The aim is to determine at which biaxial strain in the (001) plane the strain normal to the plane of Al4CoNi3 (P4/mmm) reaches -0.9 %, within 0.2 %. This is addressed with calculations at the PET-OMat-S level in UPET 0.3.1. Calculations are available only at -1.5, -0.75, +0.75 and +1.5 %.

A first calculation at +1.5 % yields -2.0 %. So far the result is too low. It is known that a crystal that is stretched in a plane usually gets thinner across it. The search therefore moves to -0.75 %, and the result there is 1.1 %.

A straight line through the two most recent results suggests the target near +0.70 %. The closest available setting is at +0.75 %, and there the value is -1.0 %. With this result inside the tolerance, the search is complete after three runs.